At which thickness of a film with (001) faces does TiSi2 (Cmcm) reach a density of states near the Fermi level of 0.45 states/eV per atom, within 0.02 states/eV per atom? This is determined by calculations with LDA in CP2K 2026.2. Input structures: relaxed with PBE. Calculations are available only at 3.6, 5.4, 7.2 and 9 Å.

A first calculation at 9 Å gives 0.36 states/eV per atom.

7.2 Å is run second. The first run used an extreme setting and gave too low a value, which leaves only settings on one side. The value for 7.2 Å is 0.46 states/eV per atom. The result matches 0.45 states/eV per atom within the tolerance. The search ends after two runs.